### Which of the crystals that contain tin has the wanted volume per atom

Among 9 crystals that contain tin, we look for a volume per atom of 11.9 Å³, within 0.8 Å³. Calculations with rVV10 in Quantum ESPRESSO test the candidates one after another. Known beforehand is the mean atomic mass of each candidate:

| candidate | structure | mean atomic mass (u) |
|---|---|---|
| SnCl4 | P2/c | 52 |
| SnO2 | Pa-3 | 50 |
| SnSe2 | CdI2 type | 92 |
| ScSn2SbTe5 | P3m1 | 116 |
| SnBiSbSe4 | R3m | 109 |
| Sn2SeS3 | P3m1 | 69 |
| SnSb2Te4 | R-3m | 125 |
| SnH22C16Br6N2F2 | P-1 | 18 |
| GeSnTeSe | Pm | 99 |

Among crystals that contain tin, a higher mean atomic mass mostly goes with a larger volume per atom. Earlier results show this. We use it to pick the next candidate.

We start with SnCl4. The result is 26.6 Å³. Too high. We move to a lower mean atomic mass and pick SnH22C16Br6N2F2 (18 u). The result is 12.2 Å³. Close enough. This is the crystal with a result near 11.9 Å³, and no more candidates are needed.